The pressure that gives WMoN (R3m) a chosen change in volume per atom

At which pressure does WMoN (R3m) have a change in volume per atom of -1.62 %, to within 0.06 %? We address this with r2SCAN calculations in VASP 6.6.1. Calculations could be carried out at 1.5, 3, 4.5 and 6 GPa and at no other settings.

At 1.5 GPa, the calculation yields -0.43 %. Since the first setting lies at one end of the range, a result that is too high leaves only one side open. The search moves to 4.5 GPa. This run gives -1.25 %.

A linear estimate from the last two points puts the target near 5.9 GPa. We run at 6 GPa, the closest setting available. The result is -1.65 %. The result falls within the tolerance. In total, the search took three runs.

All runs are collected in the following table. They appear in the order in which they were carried out.

| pressure (GPa) | change in volume (%) |
|---|---|
| 1.5 | -0.43 |
| 4.5 | -1.25 |
| 6 | -1.65 |